Matching a given formation energy among crystals that contain germanium

The formation energy of 9 crystals that contain germanium is calculated one candidate at a time, with MACE-MPA-0 in MACE, until one comes within 0.06 eV/atom of −2.85 eV/atom. Earlier calculations give the following values of volume per atom for the candidates.

```
candidate,volume per atom (Å³)
NbReGe4 (C2/m),15.6
Ge5C (P3m1),19.3
MoSiGe (Cm),14.5
Sc2AlAuGe2 (Pmm2),18.5
YGe3H3O6 (R3m),15.5
Pd2Ge (P-62m),15.5
Ge2BiSbTe2Se3 (Cm),30.2
ScCo6Ge6 (P6/mmm),13.3
Ti3GeO8 (P2/m),10.4
```

For crystals that contain germanium, a larger volume per atom has in earlier results usually been accompanied by a higher formation energy. The next candidate was selected accordingly.

1. Starting with ScCo6Ge6, the calculated value is −0.37 eV/atom.
2. The result lies above the target, so Ti3GeO8, whose volume per atom is smaller at 10.4 Å³, is calculated next. It yields −2.83 eV/atom.

Its value lies within the tolerance, and it is thus the crystal sought.